The question addressed here is at which share of Al replaced by In the heat capacity at 300 K of AlSb (zinc blende) reaches 24.3 J/(K·mol of atoms), within 0.1 J/(K·mol of atoms), and calculations with VASP 6.6.1 at the PBEsol level are used to answer it. Only the settings 0, 25, 50, 75 and 100 % are accessible to the calculations, which restricts the comparison to these points.

The opening run is made at 75 % and returns 23.9 J/(K·mol of atoms). The result falls short of the target, but one run alone does not reveal which way to move, so a further calculation at 25 % follows and gives 23.2 J/(K·mol of atoms). Reversing direction after a step the wrong way, the search continues at 100 % and obtains 24.3 J/(K·mol of atoms). As this result falls within the tolerance around the target of 24.3 J/(K·mol of atoms), the search stopped at this point.